## A search among crystals of two elements for a chosen longitudinal speed of sound

Among 13 crystals of two elements, we look for a longitudinal speed of sound of 3.068 km/s, within 0.100 km/s. Calculations with rSCAN in GPAW test the candidates one after another.

Each candidate has a known volume per atom. These values come from earlier calculations and are listed below.

```
candidate    structure  volume per atom (Å³)
BaCl2         fluorite                33.067
BaSe         rock salt                36.917
CuCl       zinc blende                19.220
PbSe         rock salt                29.431
PbTe         rock salt                34.848
CuI        zinc blende                27.694
BaO          rock salt                21.518
GaP               R-3m                20.621
AlN          rock salt                 8.234
GaP        zinc blende                20.541
AlNi         CsCl type                11.746
RbBr         rock salt                41.346
CuBr       zinc blende                22.794
```

For crystals of two elements, earlier results help. When the volume per atom is larger, the longitudinal speed of sound is mostly lower. The choice follows this trend.

Candidate one is AlNi. Its calculated longitudinal speed of sound is 6.821 km/s. The value is above the target. Next is CuI, with a larger volume per atom of 27.694 Å³. It gives 3.329 km/s. Next comes a linear estimate: a volume per atom of about 28.886 Å³. That points to PbSe, whose volume per atom is 29.431 Å³. It gives 3.361 km/s. The result for PbSe moved away from the target. The rule of thumb failed here. Volume per atom is not all that counts. The search goes on. Because the last value is too high, PbTe is chosen next for its larger volume per atom of 34.848 Å³, yielding 3.108 km/s. It meets the tolerance. This crystal is the answer, found after four runs.